Crystals that contain molybdenum screened by mean nearest-neighbour distance

Task: among 12 crystals that contain molybdenum, find one with a mean nearest-neighbour distance of 2.35 Å, within 0.02 Å. The mean nearest-neighbour distance is calculated one candidate at a time with r2SCAN in VASP 6.6.1. For all candidates, the mean atomic mass is available beforehand:

| candidate | mean atomic mass (u) |
|---|---|
| NbMo (P2/m) | 94.43 |
| NbMo3N4 (P2/m) | 54.60 |
| Co5Mo3 (R32) | 72.81 |
| VMoAs2 (P3m1) | 74.18 |
| TiMo4 (R-3m) | 86.33 |
| TaMo2CN2 (P3m1) | 68.81 |
| HfNbW2Mo4 (P4/mmm) | 127.86 |
| WMo3N2 (P-4m2) | 83.28 |
| Zr3Ru2MoSi3 (Amm2) | 72.89 |
| W2Mo5N7 (P-6m2) | 67.53 |
| TiMoS4 (Cmmm) | 45.34 |
| Ta2W3MoC6 (Cm) | 90.12 |

Among crystals that contain molybdenum, those with a higher mean atomic mass mostly have a larger mean nearest-neighbour distance, according to earlier results. The choice follows that.

First up: Zr3Ru2MoSi3. Result: 2.58 Å. Above target, so NbMo3N4 is chosen for its lower mean atomic mass of 54.60 u. It yields 2.18 Å. Joining the last two results by a straight line points to a mean atomic mass of roughly 62.37 u. W2Mo5N7 lies nearest with 67.53 u and yields 2.17 Å. The result for W2Mo5N7 moved away from the target, against the rule of thumb. Mean atomic mass is not all that counts. To bring the value up, the next candidate has a higher mean atomic mass: Co5Mo3 (72.81 u). It returns 2.35 Å. This is the crystal that was looked for.